The target is a volume per atom of 18.68 Å³ for Cu6MoSnS8 (Pm), with a tolerance of 0.02 Å³. We vary the biaxial strain in the (001) plane and compute each setting with PET-MAD-S 1.6 in UPET. Runs are possible only at -1, -0.5, 0, +0.5 and +1 %, and the search therefore stays within this set.

The first run, at 0 %, gives 18.78 Å³.

The current value is too high. Since stretching a crystal usually gives it more volume, the search moves to -1 %, which gives 18.60 Å³.

From a linear estimate through the last two points, the target lies at about -0.56 %. At the nearest setting, -0.5 %, we find 18.69 Å³.

With this result inside the tolerance around the target of 18.68 Å³, the search concludes after three runs.